The target is an effective hole mass of 0.88 mₑ, within 0.02 mₑ, among 13 crystals that contain scandium. The effective hole mass is obtained for one candidate at a time from PBE calculations in FLEUR MaX-R8.1. All values refer to crystal structures that had been relaxed with PBEsol in an earlier step. Values of the minimum direct gap, known from earlier calculations, are tabulated below for all candidates.

| candidate | minimum direct gap (eV) |
|---|---|
| YScAl2N4 (P2/m) | 0.7 |
| YSc2InN4 (I-4m2) | 0.8 |
| ScInBN3 (P3m1) | 1.5 |
| Sc2AlInN4 (I4/mmm) | 0.9 |
| ScGaInN3 (P3m1) | 1.8 |
| ScInN2 (P-4m2) | 2.0 |
| LuScO3 (P3m1) | 4.0 |
| Sc2AlInN4 (P4/mmm) | 0.9 |
| Sc5AlN6 (Cm) | 1.6 |
| ScInN2 (I4_1/amd) | 1.8 |
| YSc2Al3N6 (C2/m) | 0.7 |
| Sc2InN3 (P-3m1) | 2.1 |
| Y2ScGaN4 (R3m) | 1.4 |

Within crystals that contain scandium, earlier results show a larger effective hole mass mostly accompanying a larger minimum direct gap, which guides the selection.

A first calculation for Y2ScGaN4 yields 0.60 mₑ. As the value falls short of the target, the next candidate is chosen with a larger minimum direct gap. This is Sc2InN3 (2.1 eV), which yields 0.41 mₑ. For Sc2InN3, the result deviates further from the target, which the rule of thumb does not predict. Factors other than the minimum direct gap evidently contribute, and the search continues. Since the value is too low, a candidate with a larger minimum direct gap follows, namely LuScO3 with 4.0 eV. The calculation gives 0.87 mₑ. This crystal is therefore the one sought, and the search ends.